The task is to find the pressure at which the net spin moment per atom of VGa3 (Pm-3n) reaches 0.60 μB, within 0.01 μB. We answer this with rSCAN calculations in VASP 6.6.1. We did not relax the structures with the same method. They had already been relaxed with PBEsol. Calculations are limited to this set: 0, 10, 15 and 20 GPa.

At 0 GPa, our first calculation gives 0.73 μB. The first run, at the outermost setting, gave a value that is too high. With that, the search can only move in one direction. Next comes 15 GPa, with a result of 0.63 μB.

Drawing a straight line through the last two results, the target lies near 19.5 GPa. The nearest available setting, 20 GPa, gives 0.60 μB. This is within the tolerance of the target, so the search stops here.